## Tuning the mean nearest-neighbour distance of CsAuBr3 (I4/mmm) by share of Br replaced by I

Target: mean nearest-neighbour distance of 2.96 Å for CsAuBr3 (I4/mmm), within 0.01 Å. Setting to vary: share of Br replaced by I. Calculations with r2SCAN in VASP. The available settings are 0, 25, 58.3, 83.3 and 100 %. Nothing in between can be run.

Run 1, at 83.3 %, gives 2.93 Å. Too low. One run does not show which way to go. Second run at 100 %: 2.96 Å. That is within the tolerance. We stop here.